The runs below search 11 crystals that contain sodium for one whose effective electron mass is 0.18 mₑ, allowing 0.02 mₑ either way. Each run covers one candidate and uses LDA in SIESTA. The geometries were not relaxed with the method used for the values here, but with PBE. Listed below is the minimum direct gap for each candidate, known from calculations carried out earlier.

```
candidate      structure  minimum direct gap (eV)
NaZnHCl2            Pmmm                      3.2
NaInGeS4            P6_3                      0.9
NaLiCu2Te2         P-3m1                      0.7
Na2In2GeS6            Cc                      2.1
Na2O                Pnma                      1.7
NaS                P-62m                      1.5
Na4VAlO6            F222                      1.6
NaGaSe2           I4/mcm                      1.6
NaLiSe      half-Heusler                      2.4
Na2TaNbO6             R3                      2.5
NaLi7O4             R-3m                      2.4
```

For crystals that contain sodium, the minimum direct gap and the effective electron mass have mostly risen together in earlier results. Those with a larger minimum direct gap tend to have a larger effective electron mass, and this guides the choice.

1. First, Na2In2GeS6 is calculated. Its effective electron mass is 0.27 mₑ.
2. To bring the result down, the search picks a crystal with a smaller minimum direct gap: Na2O (1.7 eV). It gives 0.28 mₑ.
3. With Na2O, the result went the wrong way. This shows that the minimum direct gap is not the only factor, and the search continues from here. To bring the result down, the search picks a crystal with a smaller minimum direct gap: Na4VAlO6 (1.6 eV). It gives 3.18 mₑ.
4. Contrary to the rule of thumb, Na4VAlO6 moved the result away from the target. The minimum direct gap alone does not decide the outcome, and the search goes on. To bring the result down, the search picks a crystal with a smaller minimum direct gap: NaLiCu2Te2 (0.7 eV). It gives 0.09 mₑ.
5. Drawing a straight line through the last two points gives a minimum direct gap of roughly 0.7 eV for the target, and the nearest remaining candidate, NaInGeS4 (0.9 eV), yields 0.18 mₑ.

This crystal fits the search, and no further candidates are needed.